Out of 16 crystals of three elements, which one has a minimum direct gap of 5.05 eV (within 0.20 eV)? To find out, we calculated the minimum direct gap for the candidates one after the other, using HSE06@PBE in GPAW 26.7.0. The structures we used were relaxed beforehand with a different method, r2SCAN. For every candidate the mean atomic mass is already known, and we list it here.

| candidate | mean atomic mass (u) |
|---|---|
| AlNO4 (P3_121) | 17.5 |
| RbInTe2 (I4/mcm) | 113.9 |
| Rb2SnBr6 (Fm-3m) | 85.5 |
| Si2PbN4 (P2_1/m) | 45.6 |
| SnSiO4 (Ima2) | 35.1 |
| AlIn2N3 (P3m1) | 49.8 |
| Mg6Te5Se (Cmmm) | 71.9 |
| CdHgS2 (Pca2_1) | 94.3 |
| Li2HCl (R-3m) | 12.6 |
| Be4TeSe3 (P-43m) | 50.1 |
| ZnPb2O3 (C2/m) | 88.0 |
| BaZrS3 (Pnma) | 64.9 |
| Ga3AlAs4 (P3m1) | 67.0 |
| Hf3SnO8 (Pm-3m) | 65.2 |
| AlGa7N8 (Cm) | 39.2 |
| CaBrCl (Cmmm) | 51.8 |

Among crystals of three elements, earlier results show that a smaller minimum direct gap is mostly found where the mean atomic mass is higher. This guided our choice. We started with AlIn2N3, which gives 1.32 eV. This is lower than we want, so we went to Li2HCl, whose mean atomic mass of 12.6 u is lower. We get 5.10 eV. This matches 5.05 eV within the tolerance, so the search is over.